# Among films with (10-10) faces, a crystal with a given ionisation energy

To find which of 16 films with (10-10) faces reaches an ionisation energy of 4.651 eV within 0.100 eV, calculations with LDA in CP2K 2026.2 are made candidate by candidate. The crystal structures had been relaxed with PBE before these calculations. The table below summarises the band gap of the candidates, known from earlier calculations.

```
candidate             crystal structure              film  band gap (eV)
SiC(10-10)                       P6_3mc   5.4 Å, H-capped           3.20
BP(10-10)                      wurtzite            11.1 Å           0.57
Al3In3Sb2AsP3(10-10)               P31m            12.6 Å           0.62
Mg2Zn3SnSe3S3(10-10)               P31m            12.1 Å           1.41
Al5InN6(10-10)                     P31m             4.8 Å           1.66
GaN(10-10)                     wurtzite            11.2 Å           1.43
ScInO3(10-10)                  P6_3/mmc             6.0 Å           1.33
MgTe(10-10)                    wurtzite            12.0 Å           2.23
ZnO(10-10)                     wurtzite            11.4 Å           0.88
PbS(10-10)                       P6_3mc             3.6 Å           0.77
Sc2InN3(10-10)                    P-3m1            11.2 Å           0.36
TiSiC2(10-10)                    P6_3mc            13.8 Å           0.30
Sc2AlN3(10-10)                    P-3m1            13.4 Å           0.79
Zn3Si2GeN6(10-10)                  P31m             4.7 Å           1.03
Si(10-10)                      P6_3/mmc  16.7 Å, H-capped           0.62
Na3Sb(10-10)                   P6_3/mmc             4.6 Å           0.41
```

Earlier results for films with (10-10) faces show that those with a larger band gap mostly have a higher ionisation energy, which guides the choice among these candidates. The first candidate is TiSiC2(10-10), and its ionisation energy comes out as 3.556 eV. With the result below the target, Zn3Si2GeN6(10-10) is chosen for its larger band gap of 1.03 eV. It gives 6.042 eV. Since the result is too high, the next candidate has a smaller band gap. This is Na3Sb(10-10), at 0.41 eV, and it gives 3.018 eV. By a linear estimate from the last two results, the target corresponds to a band gap of about 0.74 eV. The closest remaining candidate, PbS(10-10) at 0.77 eV, gives 4.642 eV. The crystal thus meets the target within the tolerance, and the search ended.